The aim is to find the biaxial strain in the (0001) plane at which Zn7Te5Se2 (R3m) has a volume per atom of 26.727 Å³, within 0.040 Å³. Method: Stillinger-Weber in LAMMPS. Calculations can be done at -2.4, -1.6, -0.8 and 0 % and at no other setting.

Starting at -2.4 % gives 26.020 Å³. So far the result is too low. Because stretching a crystal usually gives it more volume, the search moves to -0.8 %, which gives 26.486 Å³. A straight line through the two latest runs points to about +0.03 %. The run at 0 %, closest to it, gives 26.730 Å³. That result is close enough to 26.727 Å³. The search stops after three runs.